# Which of the crystals that contain lithium has the wanted band gap

Which of 16 crystals that contain lithium comes to a band gap of 3.67 eV, give or take 0.10 eV? To find out, MS2 calculations in VASP are run for one candidate at a time.

The table below lists the volume per atom for each candidate, taken from earlier calculations.

```
candidate	volume per atom (Å³)
Li2SnN2 (P-3m1)	9.9
Li2TaVO6 (P4/m)	10.4
Li2TaNbO6 (I4mm)	12.6
LiO (P4_2/mnm)	9.6
LiIn2Pt (Heusler)	17.1
LiNdMgHg (F-43m)	24.1
Li2HfN2 (P-3m1)	9.7
Li3Bi (P6_3/mmc)	20.4
BaLiSb (P6_3/mmc)	31.5
Li3N (P6_3/mmc)	8.2
LiTa2AgO6 (R3)	11.5
Li2MgPb (Heusler)	19.3
Li2GaAu (F-43m)	14.5
LiRuPb2 (Heusler)	18.8
LiIn2Ir (Heusler)	16.7
Li3As (P6_3/mmc)	15.6
```

Earlier results for crystals that contain lithium show that those with a larger volume per atom mostly have a smaller band gap, and this guides the choice of candidates.

1. The search opens with Li2MgPb, for which the result is 0.00 eV.
2. The value is too low, which points to a smaller volume per atom. The next choice, LiO at 9.6 Å³, yields 3.74 eV.

This result lies within the tolerance, and the crystal is the one sought.